To find the biaxial strain in the (001) plane giving SrTiO3 (I4/mcm) a mean nearest-neighbour distance of 2.080 Å (tolerance 0.002 Å), a series of PBEsol calculations was run in VASP. Runs are limited to -1.5, -0.75, 0, +0.75 and +1.5 %.

A first calculation at 0 % yields 2.088 Å. So far the value is too high. It is known that stretching a crystal usually moves its atoms apart. The next setting is therefore -1.5 %, which gives 2.070 Å. The linear estimate is -0.67 %. The next run is therefore at -0.75 %, and it gives 2.079 Å. This is within the tolerance, and the search ends.

The table below gives the complete sequence of runs.

| strain (%) | mean nearest-neighbour distance (Å) |
|---|---|
| 0 | 2.088 |
| -1.5 | 2.070 |
| -0.75 | 2.079 |